# Finding the share of P replaced by As that gives AlP (zinc blende) a target mean nearest-neighbour distance

The target here is a mean nearest-neighbour distance of 2.3900 Å for AlP (zinc blende), accepted within 0.0030 Å. Runs at different values of the share of P replaced by As are calculated with LDA in Quantum ESPRESSO until one meets it. Calculations are possible at 0, 25, 50, 75 and 100 %. Settings in between these values are not covered.

A first run is made at 75 %. It gives 2.3969 Å.

The value so far is too high, but one run gives no direction. A second run at 50 % gives 2.3822 Å. Since 50 % and 75 % are neighbours among the available settings and their results bracket 2.3900 Å without either being within the tolerance, no setting satisfies the search. The best available is 75 %, at 2.3969 Å. Linear interpolation gives about 63 % for the target.